### Which of the crystals that contain bismuth has the wanted Young's modulus

Goal: a Young's modulus of 16.93 GPa, to within 2.00 GPa. The candidates are 10 crystals that contain bismuth. LDA calculations in CP2K are run for one at a time. Each candidate has a known mean nearest-neighbour distance. These values come from earlier calculations and are listed below.

```
candidate            mean nearest-neighbour distance (Å)
Bi2SbSe3 (P3m1)                                    2.888
GeBi2Sb2Te7 (P-3m1)                                3.022
BiI3 (P-31m)                                       3.068
CdBiO3 (R3)                                        2.177
Al2GaBiAs2 (P3m1)                                  2.481
Bi2TeSeS (R3m)                                     2.884
Bi4Te4SeS (P2/m)                                   3.009
Sc3BBi (Pm-3m)                                     2.476
BiSbTe2Se (R3m)                                    2.983
BiIO (P4/nmm)                                      2.672
```

Among crystals that contain bismuth, a larger mean nearest-neighbour distance mostly goes with a lower Young's modulus. Earlier results show this. We use it to pick the next candidate. The first candidate is Bi2TeSeS. Its Young's modulus comes out at 66.41 GPa. Too high. We move to a larger mean nearest-neighbour distance and pick BiI3 (3.068 Å). The result is 16.47 GPa. Close enough. This is the crystal with a result near 16.93 GPa, and no more candidates are needed.